Exercise: find the strain along [001] under uniaxial stress for which the volume per atom of RbNbO3 (Amm2) equals 13.982 Å³ to within 0.030 Å³. We use rev-vdW-DF2, as implemented in CP2K. Only the settings -2.4, -1.2, 0, +1.2 and +2.4 % are available for the calculations.

At -2.4 %, the calculation gives 13.724 Å³. The value so far is too low. We know that stretching a crystal usually gives it more volume. This tells us which side to search. The next setting is 0 %, and it gives 13.997 Å³. The result agrees with the target 13.982 Å³ within the tolerance. We stop after two runs. A finer estimate by interpolation puts exactly 13.982 Å³ at about -0.13 %.